The target is a density of 4.644 g/cm³, within 0.200 g/cm³, among 14 crystals that contain hafnium. The density is obtained for one candidate at a time from PET-OMAD-S calculations in UPET. The known mean atomic masses of the candidates are listed in the table below.

<table>
<tr><th>candidate</th><th>mean atomic mass (u)</th></tr>
<tr><td>Ca2Hf2SiCl5 (Immm)</td><td>64</td></tr>
<tr><td>Zr2HfCN2 (P3m1)</td><td>67</td></tr>
<tr><td>Hf2TiNb3N6 (P3m1)</td><td>64</td></tr>
<tr><td>Hf3Ti2N5 (R-3m)</td><td>70</td></tr>
<tr><td>HfNb4N5 (I4/m)</td><td>62</td></tr>
<tr><td>Y2HfB6 (R-3m)</td><td>47</td></tr>
<tr><td>HfNb2C3 (Immm)</td><td>67</td></tr>
<tr><td>ZrHf2Ti2N5 (C2/m)</td><td>61</td></tr>
<tr><td>Zr2HfN3 (P-3m1)</td><td>67</td></tr>
<tr><td>Hf2TiNb2N5 (I4mm)</td><td>66</td></tr>
<tr><td>Sr2HfTiO6 (P4/mmm)</td><td>50</td></tr>
<tr><td>Hf2Si4Ge3C3 (P3m1)</td><td>60</td></tr>
<tr><td>Hf3TiNi4Sn4 (P-43m)</td><td>108</td></tr>
<tr><td>MgHfAl4N6 (Cm)</td><td>33</td></tr>
</table>

Among crystals that contain hafnium, a higher mean atomic mass has mostly gone with a higher density in earlier results, and the search makes use of this. The search begins with Y2HfB6, which gives 7.027 g/cm³. This is too high, so a crystal with a lower mean atomic mass is taken next: MgHfAl4N6, whose mean atomic mass is 33 u. It gives 4.777 g/cm³. This candidate meets the target of 4.644 g/cm³: MgHfAl4N6 gives 4.777 g/cm³. The search required two runs.